# Selection from molybdenum-doped crystals that contain silicon by change in volume per atom

Calculations with PET-OMat-S in UPET are made one candidate at a time to find which of 12 molybdenum-doped crystals that contain silicon has a change in volume per atom of −0.42 %, within 0.06 %.

For each candidate, the distance to the site's neighbours from previous calculations is given in the table below.

| candidate | crystal structure | defect | mean distance to neighbours (Å) |
|---|---|---|---|
| ZrCo2Si2 | I4/mmm | Mo-doped, cell of 25 atoms | 2.9511 |
| TiSiN2 | R-3m | Mo-doped, cell of 28 atoms | 2.2491 |
| TaSi2 | P6_422 | Mo-doped, cell of 27 atoms | 2.6843 |
| WSiC2 | P3m1 | Mo-doped, cell of 32 atoms | 2.0401 |
| TiTa2WSi4 | Pmm2 | Mo-doped, cell of 32 atoms | 2.7790 |
| TiTaSi4 | F222 | Mo-doped, cell of 36 atoms | 2.8514 |
| TiReSi | P-62m | Mo-doped, cell of 27 atoms | 2.4952 |
| Hf2TiVSi4 | Pm | Mo-doped, cell of 32 atoms | 2.6669 |
| W3Si5Ge | Fmm2 | Mo-doped, cell of 27 atoms | 2.6432 |
| HfTiSi3Ge | Cm | Mo-doped, cell of 24 atoms | 2.7113 |
| TiWSi2 | P-6m2 | Mo-doped, cell of 36 atoms | 2.5548 |
| NbSi2 | I4/mmm | Mo-doped, cell of 27 atoms | 2.6747 |

In earlier results for molybdenum-doped crystals that contain silicon, the change in volume per atom is mostly smaller when the distance to the site's neighbours is larger. This relation is used to select the next candidate.

The calculation for Mo-doped TiWSi2, chosen first, gives a change in volume per atom of 0.04 %. With the result too high, the search turns to a larger distance to the site's neighbours. Mo-doped HfTiSi3Ge, with 2.7113 Å, gives −0.27 %. Linear estimation from the last two results places the target near a distance to the site's neighbours of 2.7870 Å. The closest remaining candidate is Mo-doped TiTa2WSi4, at 2.7790 Å, which gives −0.31 %. The result is too high. The next candidate, Mo-doped TiTaSi4, has a larger distance to the site's neighbours (2.8514 Å) and gives −0.40 %. This crystal therefore meets the criterion, and the search stops after four runs.